This search looks for the biaxial strain in the (0001) plane that gives Cd6TeSe2S3 (P3m1) a strain normal to the plane of -0.635 %, within 0.100 %. All runs use SevenNet-l3i5 in SevenNet 0.13.0. Calculations can be done for -1.5, -0.75, +0.75 and +1.5 % and for no other settings.

The first run is at -0.75 %. It gives 0.660 %.

The value so far is too high. It is known that a crystal that is stretched in a plane usually gets thinner across it. So the next setting is +1.5 %. It gives -1.322 %.

Drawing a straight line through the two latest runs points to about +0.72 %. So the next run is at +0.75 %, which gives -0.656 %.

The target was -0.635 %. This result is within the tolerance. No further runs are needed.